Among 11 crystals of three elements, the workflow seeks one with a minimum direct gap within 0.100 eV of 1.201 eV, calculating the minimum direct gap with PBE in VASP 6.6.1 for one candidate at a time. The table lists the volume per atom for each candidate, taken from earlier calculations.

| candidate | structure | volume per atom (Å³) |
|---|---|---|
| LaGaO3 | P6_3/mmc | 14.481 |
| HfGe3O8 | Immm | 10.566 |
| ZnSnP2 | P-4m2 | 23.205 |
| BiHS | P4/nmm | 17.155 |
| Pb5SeS4 | Immm | 27.675 |
| InAg7O4 | P2/m | 19.180 |
| Ca2PbF6 | P-3m1 | 15.316 |
| TiRuTe | half-Heusler | 19.232 |
| LiAg3O2 | Ibam | 14.495 |
| Al2BN3 | Immm | 7.525 |
| Ta3NbO10 | P4mm | 19.224 |

For crystals of three elements, the minimum direct gap is mostly smaller where the volume per atom is larger, according to earlier results. The next candidate is chosen on this basis.

Starting with HfGe3O8, the result is 1.357 eV. The result lies above the target, so the search moves to a larger volume per atom. LaGaO3, at 14.481 Å³, gives 2.551 eV. The step to LaGaO3 led away from the target, which shows that volume per atom is only a rough guide. The search proceeds. Next, with a larger volume per atom: TiRuTe (19.232 Å³), giving 1.161 eV. This crystal is the match, found after three runs.